The question is which share of Y replaced by Ga gives Y2O3 (R-3c) a lattice parameter a of 5.0305 Å, within 0.0400 Å. It was answered by calculations with PBEsol in VASP. Calculations are available only at the following settings: 0, 25, 50, 75 and 100 %.

The first run, at 0 %, gives 5.7527 Å.

The first run sat at one end of the available settings and its value came out too high. That leaves only the settings on one side, so the next run uses 25 %, which gives 5.5725 Å.

The last step went the right way but not far enough, so the next run is at 75 %, further on. It gives 5.1949 Å.

A straight-line estimate through the last two runs lands at about 97 %. Since 100 % is the nearest available setting, that was run next, giving 5.0058 Å.

That meets the target within the tolerance, which ends the search after four runs.